**Adjusting biaxial strain in the (001) plane to set the mean nearest-neighbour distance of Sn (diamond)**

The aim was a mean nearest-neighbour distance of 2.869 Å for Sn (diamond), with a tolerance of 0.002 Å, reached by varying the biaxial strain in the (001) plane. All runs were done in Quantum ESPRESSO at the PBEsol level. Runs were available for 0, +1.5, +3 and +4.5 %, and only for these.

The search began at 0 %, which gave 2.828 Å. It is known that stretching a crystal usually moves its atoms apart. With the value too low, +1.5 % was chosen next and gave 2.842 Å. Taking a straight line through the previous two runs, the target lay at about +4.4 %. +4.5 % was the nearest setting available and gave 2.869 Å. This lay close enough to 2.869 Å, and the search was ended after three runs.

The table below lists each run described above, in chronological order.

```
strain (%)  mean nearest-neighbour distance (Å)
0                                         2.828
1.5                                       2.842
4.5                                       2.869
```